# Tuning the mean nearest-neighbour distance of AlMo4S8 (F-43m) by share of Mo replaced by W

The question is which share of Mo replaced by W brings the mean nearest-neighbour distance of AlMo4S8 (F-43m) to 2.3201 Å, with a tolerance of 0.0006 Å. It is answered with PBEsol calculations in VASP 6.6.1. The available settings are limited to 0, 25, 50, 75 and 100 %.

The initial run is at 50 %. It gives 2.3120 Å. Too low so far. To find out which way to go, a second run is made at 75 %, with the result 2.3161 Å. The last two runs define a straight line that meets the target at about 99 %. Running at the nearest available setting, 100 %, gives 2.3203 Å. The value falls inside the tolerance, which ends the search.